## Searching crystals that contain bismuth for a target band gap

One at a time, 15 crystals that contain bismuth are calculated with HSE06@PBE in GPAW until one gives a band gap of 1.469 eV within 0.100 eV. Prior to these calculations, the geometries were relaxed using PBE. For every candidate, mean atomic mass is known in advance:

| candidate | structure | mean atomic mass (u) |
|---|---|---|
| Bi2Sb2Te5Se | Pm | 137.8 |
| AlBiO3 | C2/m | 56.8 |
| CsK3Ag2Bi2 | Pm | 110.5 |
| Li2BiAsF12 | P-1 | 32.9 |
| Ca2TaBiO6 | Pmm2 | 56.6 |
| Sr2Bi2O5 | P2_1/c | 74.8 |
| LiBiS2 | R-3m | 70.0 |
| TaPb2BiO6 | Amm2 | 90.0 |
| NaZr2BiO6 | P4mm | 51.0 |
| Sr2Bi2BrClO4 | Amm2 | 77.3 |
| Bi6Sb2AsPCl2O8 | P1 | 90.1 |
| Ba2NaLiBi2 | P-62m | 120.4 |
| Cs2InBiBrCl5 | I4mm | 84.7 |
| Bi2SeO2 | I4/mmm | 105.8 |
| Ba2TaBiO6 | I4/m | 76.1 |

Earlier results for crystals that contain bismuth indicate that those with a higher mean atomic mass mostly have a smaller band gap, which is used to guide the search.

For Ca2TaBiO6, the first candidate, the calculated band gap is 2.639 eV.

Since the value is too high, Cs2InBiBrCl5 is tried next, having a higher mean atomic mass of 84.7 u. It yields 1.907 eV.

A straight line through the last two results puts the target at a mean atomic mass of about 101.5 u. Closest among those left is Bi2SeO2 (105.8 u), which gives 1.069 eV.

From a straight line through the two latest points, the target lies near a mean atomic mass of 95.7 u. We calculate Bi6Sb2AsPCl2O8, at 90.1 u, and obtain 1.536 eV.

Since this agrees with the target of 1.469 eV, the search ends with this crystal.